Calculations with VASP, using PBE+D3(BJ), are employed to determine the biaxial strain in the (0001) plane at which the mean nearest-neighbour distance of MoSeS (P-3m1) equals 2.4610 Å to within 0.0010 Å. Calculations are, however, available only at 0, +1.2, +2.4 and +3.6 %, so the answer must be drawn from these settings alone.

We begin at 0 %, which gives 2.4441 Å. It is known that stretching a crystal usually moves its atoms apart. As the result obtained so far is too low, the search moves accordingly to +1.2 %, where the value is 2.4526 Å. Taking the last two results to lie on a straight line gives an estimate of about +2.4 %, and the run is made at the nearest available setting, +2.4 %. It gives 2.4615 Å. The target of 2.4610 Å is thereby met to within the tolerance, and the search stops here.